The question here is what biaxial strain in the (100) plane brings the minimum direct gap of CdPb3Se4 (C2/m) to 0.669 eV, to within 0.010 eV. Calculations with WC in FLEUR MaX-R8.1 answer it. Before these calculations, the structures had been relaxed with r2SCAN. For this check, the available settings are -1.5, 0, +1.5 and +3 %, so the answer has to come from one of those.

Starting at 0 % gives 0.752 eV.

Above target. To see which way to go, the next run is at -1.5 %, with 0.667 eV.

Close enough to the target of 0.669 eV. Done after two runs.